### Tuning the density of KLaZr2O6 (P4/mmm) by pressure

For KLaZr2O6 (P4/mmm), the pressure is sought that gives a density of 5.55 g/cm³, with a tolerance of 0.02 g/cm³. All runs use PET-OMAD-S in UPET. The available settings are limited to 0, 2.5, 5 and 10 GPa, and each run uses one of these.

Run 1, at 0 GPa, gives 5.39 g/cm³. The current result is too low. It is known that pressure raises the density, so the search moves to 2.5 GPa, where the value is 5.47 g/cm³. Estimate (straight line through the last two runs): about 5.0 GPa. Next run at 5 GPa, nearest available. Result: 5.55 g/cm³. The result agrees with the target of 5.55 g/cm³ to within the tolerance, so the search is complete after three runs.